Locating a target minimum direct gap for SiGe (R-3m) by varying the biaxial strain in the (0001) plane

For SiGe (R-3m), the aim is a minimum direct gap of 0.66 eV, within 0.02 eV, and the quantity to be varied is the biaxial strain in the (0001) plane. The calculations were carried out at the PBEsol level in CP2K. Calculations are, however, available only at -1, -0.5, 0, +0.5 and +1 %, so the answer must be drawn from these settings alone.

A first calculation at 0 % produces 0.83 eV.

This is too high, and a single run does not show in which direction to proceed, so a second run is made at +1 %. It gives 0.67 eV.

As this is within the tolerance of the target, the search is complete, having required two runs in all.